To find a crystal among 10 crystals that contain titanium whose density is 5.96 g/cm³, within 0.10 g/cm³, we run MACE-MPA-0+D3(BJ) calculations in MACE for one candidate at a time. We already know the mean atomic mass of every candidate, as the table below shows.

```
candidate    structure  mean atomic mass (u)
HfTiBr2N2         Pmm2                  69.0
Ti4Co4Sb3As      P-43m                  72.3
BaSrZrTiO6        Pmmm                  46.0
HfTiO4              Pc                  48.4
Ca2ZrTiO6       P4/mmm                  31.5
ZrHfTiSiO8       I-4m2                  39.5
TiO2          P4_2/mnm                  26.6
Ba3ZrTi2O9        P4mm                  49.5
La2TiBiO6           R3                  63.1
TiSnO4          P6_3mc                  38.4
```

Earlier results for crystals that contain titanium show that those with a higher mean atomic mass mostly have a higher density. This guides the choice of the next candidate.

1. The search opens with ZrHfTiSiO8, whose density is 5.59 g/cm³.
2. Being below the target, this points to a higher mean atomic mass, so we try BaSrZrTiO6 at 46.0 u. It yields 5.61 g/cm³.
3. The result is too low. Following the rule of thumb, we pick Ba3ZrTi2O9, which has a higher mean atomic mass of 49.5 u, and obtain 6.00 g/cm³.

It matches the target of 5.96 g/cm³, and the search stops with this crystal.